Which of 11 crystals that contain indium has a maximum atomic spin moment of 2.9 μB, within 0.2 μB? We calculate the maximum atomic spin moment of one candidate at a time with PBE+U in VASP.

Earlier calculations already give the volume per atom of each candidate, listed below.

```
candidate	volume per atom (Å³)
Ti3MnIn2O9 (C2/m)	12.99
Rb2CrInF6 (Fm-3m)	18.94
InCo8O13 (R-3)	11.01
Gd3In2As4 (Pnnm)	27.16
Ba2MnInO5 (Ima2)	16.06
ZnCr3InO8 (P6_3mc)	11.50
Na2EuIn4 (Cmcm)	29.97
Eu2In16Pd2Pt5 (Cmmm)	22.96
Eu4In12Pd (Im-3m)	26.89
GdIn2Ni9 (P4/mbm)	13.69
K2V2In2O7 (P1)	14.46
```

Earlier data on crystals that contain indium suggest that the volume per atom and the maximum atomic spin moment rise together: a larger volume per atom mostly comes with a larger maximum atomic spin moment. The choice of candidates follows this. First up is Eu2In16Pd2Pt5, yielding 6.7 μB. Too high. We turn to InCo8O13, whose volume per atom is smaller at 11.01 Å³, and obtain 2.9 μB. With that, the search finds its crystal and ends.